NaFeSn2O6 (C2/c): adjusting biaxial strain in the (001) plane to reach a chosen mean nearest-neighbour distance

Using PBEsol in VASP 6.6.1, we look for the biaxial strain in the (001) plane at which the mean nearest-neighbour distance of NaFeSn2O6 (C2/c) comes to 2.020 Å, with a tolerance of 0.001 Å. The calculations are possible at -1.6, -0.8, 0, +0.8 and +1.6 % and at no other setting.

The first run, at +0.8 %, gives 2.029 Å.

So far the result is too high. We know that stretching a crystal usually moves its atoms apart. This points to 0 %, which yields 2.024 Å.

The last two runs suggest, by a straight line, that the target lies at about -0.64 %. We therefore run at -0.8 %, the closest available choice, and get 2.019 Å.

This lies within the tolerance of the target, so the search ends after three runs.